We want the biaxial strain in the (0001) plane at which Mg2Zn3CdO6 (P3m1) has a volume per atom of 13.131 Å³. A deviation of up to 0.020 Å³ is acceptable. The calculations use MACE-MPA-0 in MACE 0.3.16. Runs are available only at 0, +1, +2 and +3 %.

We begin at 0 %. The result is 13.005 Å³.
At this point the value is too low. A known fact helps here: stretching a crystal usually gives it more volume. It points the search toward +2 %. The value for +2 % is 13.246 Å³.
The last two runs define a straight line. That line hits the target at roughly +1.0 %. The run at +1 %, the nearest setting, gives 13.131 Å³.
The target was 13.131 Å³. This result lies within the tolerance, so we stop after three runs.